To find the biaxial strain in the (10-10) plane at which the mean nearest-neighbour distance of ZnO (wurtzite) comes to 1.972 Å (within 0.001 Å), I ran PBEsol calculations in Quantum ESPRESSO 7.5. The available runs are at -2.4, -1.2, 0, +1.2 and +2.4 %, and computing at any other setting was not possible.

I began at 0 % and got 1.969 Å. Given that stretching a crystal usually moves its atoms apart and that the result is too low, +1.2 % is next. That run returned 1.976 Å. Neither 0 % nor +1.2 % gets within tolerance, although 1.972 Å lies between their results and no setting sits between them. Best of the two is 0 % with 1.969 Å. Linear interpolation suggests the target corresponds to about +0.5 %.